### Searching crystals that contain gallium for a given band gap

I ask which of 11 crystals that contain gallium has a band gap of 1.079 eV, within 0.080 eV, and calculate the band gap for one candidate at a time with LDA in Quantum ESPRESSO. Before these calculations I relaxed the crystal structures with a different method, r2SCAN. For every candidate I already have the mean atomic mass, as the following table shows.

```
candidate	structure	mean atomic mass (u)
MgGaInSe4	R3m	74.96
ScAl2Ga2InN6	Cm	36.44
Al2Ga2SbAs3	Cmm2	67.49
GaIn3As4	Pmm2	89.23
YSc2GaN4	R-3m	38.07
Al2GaAsP2	Imm2	43.43
YScGaN3	P3m1	40.93
Al3Ga2InN6	Cm	34.94
Ga3B2P4N	R3m	36.87
Al3GaIn2As3P3	Cm	58.17
Ga6AsP5	Cm	54.01
```

For crystals that contain gallium, earlier results show that a smaller band gap mostly comes with a higher mean atomic mass. This guides my choice among the candidates.

I start with Ga6AsP5 and obtain 1.286 eV. Since the result lies above the target, I choose a candidate with a higher mean atomic mass. It is Al3GaIn2As3P3 (58.17 u), and the result is 1.105 eV. This is the crystal I was looking for.